This report tracks a search among 11 crystals that contain potassium for a band gap of 5.010 eV within 0.200 eV, using WC in GPAW, one candidate per run. The crystal structures were relaxed beforehand with PBE. Each candidate's mean atomic mass is known beforehand:

```
candidate,mean atomic mass (u)
KScTi2O6 (Pmm2),27.58
KLiNb2O6 (R3),32.78
K3GaP2 (C2/c),41.49
K2NaScF6 (P4/mmm),26.01
K2Au8GeSn3 (Fmm2),148.77
K2GaAuI6 (P4/mmm),110.63
K2AlAuI6 (P4/mmm),106.35
K2InAuI6 (P4/mmm),115.14
KLiHfN2 (P-4m2),50.51
KSbS2 (R-3m),56.24
K2TlAuI6 (P4/mmm),124.09
```

For crystals that contain potassium, earlier results link a higher mean atomic mass mostly to a smaller band gap. The next candidate is chosen accordingly. Run 1, K2Au8GeSn3: 0.000 eV. The result is below the target, so the next candidate has a lower mean atomic mass. K2NaScF6, at 26.01 u, gives 4.927 eV. This crystal fits the target within tolerance, so the search stops here.